I wanted to find, among 11 crystals that contain arsenic, one with a bulk modulus of 65 GPa give or take 3 GPa. Each candidate was calculated in turn with PET-MAD-S 1.6+D3(BJ) in UPET.

Earlier calculations give the mean nearest-neighbour distance of each candidate, listed in the table below.

| candidate | structure | mean nearest-neighbour distance (Å) |
|---|---|---|
| Li6SbAs | P4/nmm | 2.6787 |
| Al4SbAsP2 | Pmm2 | 2.4288 |
| Ga3SbAsP | Imm2 | 2.4494 |
| BiAs3Te5Se | Cm | 2.7343 |
| LiWAsO6 | Imma | 1.9011 |
| Al4SbAs2P | Aem2 | 2.4455 |
| In4SbAsP2 | Pmm2 | 2.6025 |
| Al2B3As4P | Cm | 2.1217 |
| In4SbAs2P | Cm | 2.6068 |
| AlGa4Sb3AsP | P1 | 2.4887 |
| AlAs | wurtzite | 2.4466 |

Earlier results for crystals that contain arsenic suggest that the bulk modulus is mostly lower when the mean nearest-neighbour distance is larger. That guided my choice.

1. I started with In4SbAsP2, which gives 58 GPa.
2. To bring the value up, Ga3SbAsP is chosen for its smaller mean nearest-neighbour distance (2.4494 Å). Result: 65 GPa.

That matches 65 GPa, so this is the crystal I was after, found in two runs.